The volume per atom of Au (fcc) should come to 16.25 Å³, within 0.04 Å³. Runs with EAM in LAMMPS search for the pressure that gives it. Settings are limited to 0, 2, 4 and 8 GPa.

The search starts at 0 GPa, which gives 16.98 Å³. Because pressure lowers the volume per atom, a value that is too high points to 4 GPa as the next setting. It gives 16.60 Å³. From the last two runs, a straight line points to about 7.7 GPa. Running at the nearest setting, 8 GPa, gives 16.27 Å³. With this result inside the tolerance, the search is complete.